# The band gap of crystals that contain indium: a screening study

Which of 16 crystals that contain indium has a band gap of 0.83 eV, within 0.08 eV? The band gap is calculated with AM05 in VASP, one candidate at a time. All structures were relaxed with r2SCAN before these calculations. Known values of mean atomic mass for all candidates are given below.

```
candidate    structure  mean atomic mass (u)
YSc4InN6            Cm                 38.97
AlGa2In2As5        R3m                 77.07
AlGa2In2Sb5        R3m                100.49
In3AsP2          P-4m2                 80.22
InGaZnO4           R3m                 44.85
AlGa2In2P5         R3m                 55.09
ScInO3            R-3c                 41.55
In5SbAsP3          R3m                 86.37
InCu7O4           C2/m                 51.97
GaIn5N6           P3m1                 60.66
ZnAlInO4          Imma                 38.74
Ga2In2AsP3          Cm                 67.12
GaInSbAs        Pmc2_1                 95.31
Ba3In2S3O3        Imm2                 71.44
AlInAsP            R3m                 61.92
Ga3InAs4          Amm2                 77.96
```

In earlier results for crystals that contain indium, the band gap is mostly smaller when the mean atomic mass is higher. This relation is used to select the next candidate.

For In3AsP2, the first candidate, the band gap comes out as 0.23 eV.

The value lies below the target, so AlInAsP, whose mean atomic mass is lower at 61.92 u, is calculated next. It gives 0.80 eV.

This matches the target within the tolerance, so this crystal is the one sought.